# In3Cu5O4 (Cm): finding the pressure that gives the wanted density

For In3Cu5O4 (Cm), which pressure gives a density of 6.913 g/cm³? A result within 0.030 g/cm³ counts. We find out with r2SCAN in VASP. Keep the available settings in mind. They are 0, 2.5, 5 and 7.5 GPa, and nothing in between.

The first try is at 0 GPa, and it gives 6.348 g/cm³. The last value was too low. Since pressure raises the density, the right move is toward 5 GPa. The result there is 6.738 g/cm³.

A straight line through the last two points meets the target at roughly 7.2 GPa. So we try 7.5 GPa next. The result is 6.915 g/cm³. That is within the tolerance, so the search stops here.

For reference, the table collects every run described so far. They appear in the order they were made.

| pressure (GPa) | density (g/cm³) |
|---|---|
| 0 | 6.348 |
| 5 | 6.738 |
| 7.5 | 6.915 |